Our aim was to find a candidate among 10 crystals of space group P-3m1 that contain platinum with a product of resistivity and mean free path within 0.40 ×10⁻¹⁶ Ω m² of 15.46 ×10⁻¹⁶ Ω m². The calculations were done one crystal at a time in the unnamed plane-wave code with r2SCAN. We start from the volumes per atom of the candidates, which were calculated before:

| candidate | volume per atom (Å³) |
|---|---|
| Pt3Si2 | 16.022 |
| In3Pt2 | 20.112 |
| Ga3Pt2 | 16.364 |
| PdPtSn2 | 20.226 |
| Al3Pt2 | 15.940 |
| PdPtTe4 | 25.468 |
| Pt2Si3 | 15.993 |
| AlCu2Pt | 13.408 |
| Cu3Pt2 | 14.991 |
| PtRh | 14.619 |

Among crystals of space group P-3m1 that contain platinum, earlier results show that a larger product of resistivity and mean free path is mostly found where the volume per atom is larger. This guided our choice. The first candidate is In3Pt2, and its product of resistivity and mean free path comes out as 18.63 ×10⁻¹⁶ Ω m². This is too high, so next we tried a crystal with a smaller volume per atom: Ga3Pt2, whose volume per atom is 16.364 Å³. It gives 15.26 ×10⁻¹⁶ Ω m². That is close enough, so this is the one.